The aim was to find the pressure at which CdS (wurtzite) attained a mean nearest-neighbour distance of 2.514 Å within 0.004 Å. Calculations were performed with PET-OMat-S in UPET. Only the settings 0, 2, 4 and 6 GPa were available for the calculations.

The first run, at 0 GPa, gave 2.570 Å. The value obtained so far was too high. Since pressure usually brings the atoms closer together, the search moved to 4 GPa, which gave 2.515 Å. This value fell within the tolerance, so the search was concluded after two runs.